The task is to find the biaxial strain in the (010) plane that brings the volume per atom of Sn4Se5S3 (Cm) to 26.438 Å³. A deviation of up to 0.080 Å³ is accepted. We use r2SCAN in VASP. Only the settings -2, -1, 0, +1 and +2 % are available for runs.

A first run at +1 % gives 26.280 Å³.

The value so far is too low. It is known that stretching a crystal usually gives it more volume. The next run therefore used +2 % and gave 26.692 Å³. The search ends without a match. The settings +1 % and +2 % are neighbours, and the target of 26.438 Å³ lies between their results. Neither result is within the tolerance. The closest is +1 %, with 26.280 Å³. A straight line between the two results reaches the target at about +1.4 %.